The biaxial strain in the (001) plane at which the mean nearest-neighbour distance of Si3Ge4Sn2C (Imm2) reaches 2.362 Å within 0.001 Å is sought. It is determined by PBEsol calculations with VASP. Only -1, 0, +1 and +2 % are supported as settings for new runs.

The first run, at +2 %, gives 2.371 Å. It is known that stretching a crystal usually moves its atoms apart. With the current value too high, 0 % was therefore chosen next, and 2.352 Å was obtained. From a straight line through the last two results, the target is expected at about +1.1 %. The run at +1 %, the nearest possible, gives 2.362 Å. The target of 2.362 Å is thus met within the tolerance, and the search is concluded after three runs.